Calculations with r2SCAN+D3(BJ) in the unnamed code are used to locate the biaxial strain in the (001) plane at which PaYO4 (I4_1/amd) has a minimum optical phonon frequency of 134 cm⁻¹, within 2 cm⁻¹. Calculations are available only at 0, +1.5, +3 and +4.5 %.

Beginning at 0 %, the calculation returns 140 cm⁻¹.

A value that is too high at the extreme setting of the range leaves only one direction open. The search continued with +1.5 % and obtained 134 cm⁻¹. The result is close enough to 134 cm⁻¹ to lie within the tolerance, so the search stops here.